### Which pressure gives Y2ScInN4 (R3m) the lattice parameter a we want?

For Y2ScInN4 (R3m), which pressure gives a lattice parameter a of 3.3660 Å, within 0.0040 Å? I find out by running MACE-MPA-0 calculations in MACE. I can only run the calculations at 0, 4, 8 and 16 GPa, so the answer must be picked from these settings.

I start at 16 GPa and get 3.3102 Å. The current result is too low. I use the fact that pressure usually shortens the lattice parameters to choose the side, and run 8 GPa. The result is 3.3466 Å.

I fit a straight line to the last two runs and read off about 3.7 GPa. The run at 4 GPa, the nearest available setting, gives 3.3683 Å. The result lies within the tolerance, so I am done after three runs.